## Finding a target maximum zone-centre phonon frequency without LO shift among crystals of space group I-4m2

Calculations with LDA in VASP 6.6.1 are used to identify which of 11 crystals of space group I-4m2 reaches a maximum zone-centre phonon frequency without LO shift of 787.7 cm⁻¹, within 20.0 cm⁻¹, by taking the candidates one at a time. From earlier calculations, we know the bulk modulus of each candidate. The values are collected in the table below.

```
candidate   bulk modulus (GPa)
YTaO4                    181.4
TaSi2C3                  217.9
GaB2PN2                  225.4
In5SbAs2P2                60.4
LuTaO4                   190.7
Al2InP3                   83.2
Ga5SbAs2P2                75.3
Al5SbAs2P2                75.7
TaAl2Ni                  171.5
ScTaO4                   187.6
In3As2P                   63.3
```

In earlier results for crystals of space group I-4m2, a higher bulk modulus has mostly been accompanied by a higher maximum zone-centre phonon frequency without LO shift. We use this trend to decide which of the candidates to examine.

Our first calculation is for In3As2P, and it returns a maximum zone-centre phonon frequency without LO shift of 304.5 cm⁻¹. Because the last value is too low, the next candidate should have a higher bulk modulus. LuTaO4, at 190.7 GPa, is chosen and yields 720.2 cm⁻¹. From the last two points, a straight line reaches the target at a bulk modulus of about 211.4 GPa. We therefore calculate TaSi2C3, whose bulk modulus of 217.9 GPa is closest, and obtain 800.6 cm⁻¹. This is within the tolerance around the target of 787.7 cm⁻¹, so the crystal sought has been found.